Which of 8 crystals of four elements has an electronic permittivity of 5.16, within 0.01? We calculate the electronic permittivity for one candidate at a time, with AK13 in VASP. Structures come from an earlier relaxation with PBEsol.

Earlier calculations give the following minimum direct gap for the candidates:

| candidate | structure | minimum direct gap (eV) |
|---|---|---|
| Al2InBN4 | P3m1 | 1.65 |
| Ba2ZrTiO6 | Fm-3m | 2.90 |
| Al2GaInN4 | P3m1 | 1.89 |
| Ba2HfTiO6 | Fm-3m | 2.99 |
| Ba2TiSnO6 | Fm-3m | 3.35 |
| ScAl2InN4 | P3m1 | 2.37 |
| Ba2TiPbO6 | Fm-3m | 1.89 |
| YAl2InN4 | P3m1 | 2.26 |

For crystals of four elements, earlier results link a larger minimum direct gap mostly to a lower electronic permittivity. The next candidate is chosen accordingly.

The first candidate is Ba2TiPbO6, with an electronic permittivity of 5.58. Too high. We move to a larger minimum direct gap and take Ba2ZrTiO6 (2.90 eV), which gives 5.15. This crystal fits the target within tolerance, so the search stops here.